The task is to find, among 11 crystals that contain chlorine, a crystal with a minimum direct gap of 8.7 eV, give or take 0.3 eV. Calculations with G0W0@PBE, carried out in ABINIT, are made for one candidate after another. Before these calculations, the crystal structures had been relaxed with a different method, namely PBE. The following table gives the known mean atomic mass of each candidate.

```
candidate,mean atomic mass (u)
K2NaCl3 (P-3m1),34.59
KCl (CsCl type),37.27
SrCl2 (fluorite),52.84
KClO3 (R3m),24.51
In2BrCl (P4/mmm),86.25
KCl (P6_3/mmc),37.27
La2AsClF2 (P4mm),71.03
KCl (rock salt),37.27
LiCl (NiAs type),21.20
RbCl (CsCl type),60.46
TlCl (zinc blende),119.91
```

The choice of candidates is guided by what earlier results show for crystals that contain chlorine, namely that those with a higher mean atomic mass mostly have a smaller minimum direct gap.

1. For the first candidate, KCl (P6_3/mmc), the minimum direct gap is found to be 7.8 eV.
2. Because the last value is too low, the next candidate should have a lower mean atomic mass. KClO3, at 24.51 u, is chosen and yields 8.8 eV.

This crystal is therefore the one the search was looking for.